Target: a change in volume per atom of -0.672 % ± 0.090 %, sought among 12 tin-doped crystals. Each candidate is a separate PBE+D3(BJ) calculation in VASP.

For each candidate, the distance to the site's neighbours is already known from earlier calculations and is given here.

<table>
<tr><th>candidate</th><th>crystal structure</th><th>defect</th><th>mean distance to neighbours (Å)</th></tr>
<tr><td>Ga3InSe3S</td><td>P3m1</td><td>Sn-doped, cell of 32 atoms</td><td>2.64</td></tr>
<tr><td>In4TeSe2S</td><td>P3m1</td><td>Sn-doped, cell of 32 atoms</td><td>2.78</td></tr>
<tr><td>Ga2In2Se3S</td><td>P3m1</td><td>Sn-doped, cell of 32 atoms</td><td>2.67</td></tr>
<tr><td>HfS2</td><td>CdI2 type</td><td>Sn-doped, cell of 27 atoms</td><td>2.58</td></tr>
<tr><td>BiSBr</td><td>Pnma</td><td>Sn-doped, cell of 24 atoms</td><td>2.75</td></tr>
<tr><td>Sb2TeSe2</td><td>R-3m</td><td>Sn-doped, +3% biaxial strain in the (0001) plane, cell of 35 atoms</td><td>3.03</td></tr>
<tr><td>HfSe2</td><td>CdI2 type</td><td>Sn-doped, cell of 27 atoms</td><td>2.73</td></tr>
<tr><td>Sb4Te3Se3</td><td>P-1</td><td>Sn-doped, cell of 30 atoms</td><td>3.01</td></tr>
<tr><td>BiSb3Te2Se4</td><td>Pm</td><td>Sn-doped, cell of 30 atoms</td><td>2.82</td></tr>
<tr><td>NbSbS4</td><td>P-6m2</td><td>Sn-doped, cell of 24 atoms</td><td>2.66</td></tr>
<tr><td>Al2Cu2Bi2S3Cl8</td><td>P6_3/m</td><td>Sn-doped, cell of 34 atoms</td><td>2.82</td></tr>
<tr><td>ZrHf2TaSe8</td><td>P2/m</td><td>Sn-doped, cell of 24 atoms</td><td>2.72</td></tr>
</table>

Earlier results for tin-doped crystals show that those with a larger distance to the site's neighbours mostly have a smaller change in volume per atom, and this guided the choice of candidates.

The first candidate is Sn-doped Ga3InSe3S, with a change in volume per atom of -0.420 %. With the result too high, the next choice is Sn-doped Ga2In2Se3S, which has a larger distance to the site's neighbours (2.67 Å). The calculation gives 0.798 %. Contrary to the rule of thumb, Sn-doped Ga2In2Se3S ended up further from the target. Evidently distance to the site's neighbours is not all that counts. The search goes on. As the result exceeds the target, the next candidate has a larger distance to the site's neighbours. Sn-doped BiSb3Te2Se4 (2.82 Å) yields -0.620 %. The result lies within the tolerance, which makes this the crystal being looked for.